This problem asks for the pressure that brings the volume per atom of CeTl3F6 (Fm-3m) to 21.615 Å³, within 0.060 Å³. Each run is a PBEsol calculation in the unnamed code. Runs are possible at 0, 0.5, 1, 1.5 and 2 GPa, and at no intermediate or other setting.

The initial calculation at 0.5 GPa yields 22.186 Å³. The current value is too high. It is known that pressure lowers the volume per atom, so the search continues with 1.5 GPa, which yields 21.596 Å³.

This is within the tolerance, and the search ends here. Interpolated between the runs, the value 21.615 Å³ itself lies at about 1.468 GPa.